### Identifying a crystal with a specified band gap among crystals that contain zinc

Calculations with PBE in Quantum ESPRESSO 7.5 were used to find which of 13 crystals that contain zinc has a band gap of 0.763 eV, within 0.060 eV. We calculated one candidate at a time.

The following table reports, for each candidate, the mean nearest-neighbour distance obtained in earlier calculations.

| candidate | mean nearest-neighbour distance (Å) |
|---|---|
| Ca2ZnN2 (I4/mmm) | 2.06 |
| ZnHg4Te5 (I-4m2) | 2.83 |
| NbZn2 (cubic Laves) | 2.67 |
| ZnCdSeS (Pm) | 2.46 |
| Sc3Zn2GaO8 (Cm) | 2.00 |
| SrCaZn5Ni5 (Cmm2) | 2.58 |
| Zn2SiO4 (I4/mmm) | 1.82 |
| Ti2ZnN2 (P4mm) | 1.99 |
| La2ZnNiO6 (R-3) | 2.03 |
| Zn2InAuSe4 (I-42m) | 2.53 |
| MgZn3Te4 (Pmm2) | 2.69 |
| ZnHg (R-3m) | 2.86 |
| Zn2CdHgS4 (P-42m) | 2.42 |

In earlier results for crystals that contain zinc, crystals whose mean nearest-neighbour distance is larger mostly have a smaller band gap. We rely on this trend when selecting candidates. The first candidate was Zn2InAuSe4, with a band gap of 0.000 eV. Since the value was below the target, we chose a crystal with a smaller mean nearest-neighbour distance. The choice was La2ZnNiO6, at 2.03 Å, which gave 1.015 eV. A straight line through the last two results puts the target at a mean nearest-neighbour distance of about 2.15 Å. Of the remaining candidates, Ca2ZnN2 comes nearest, at 2.06 Å, and it gave 0.764 eV. It is therefore the crystal that was looked for. The search required three runs.